We ask which of 13 crystals of space group C2/c has a volume per atom of 15.26 Å³, within 0.30 Å³, and calculate the volume per atom one candidate at a time with PBE in VASP. The table lists the mean atomic mass of each candidate, which is already known.

```
candidate	mean atomic mass (u)
TbCo8Si3	60
KBiO2	70
TiSiGe	50
TiSi2O6	22
GeSnO3	48
NaInSi2O6	29
VMn2Si12	33
FeNiAs8	71
SrCoPt3As6	107
Tm2Ni2Pt7Ge3	146
PrNiRhGe9	80
Ca3Ga2N4	35
V2MoP12	38
```

Earlier work on crystals of space group C2/c shows the volume per atom mostly rising together with the mean atomic mass, so candidates with a higher mean atomic mass are expected to have a larger volume per atom.

The first candidate is FeNiAs8, and its volume per atom comes out as 19.12 Å³. The result exceeds the target. We therefore pick NaInSi2O6, whose mean atomic mass is lower at 29 u, and obtain 12.13 Å³. A linear estimate from the last two results suggests a mean atomic mass of about 48 u. Among those left, GeSnO3 is nearest, at 48 u. Its result is 15.42 Å³. This crystal is the one the search looks for, so it ends here.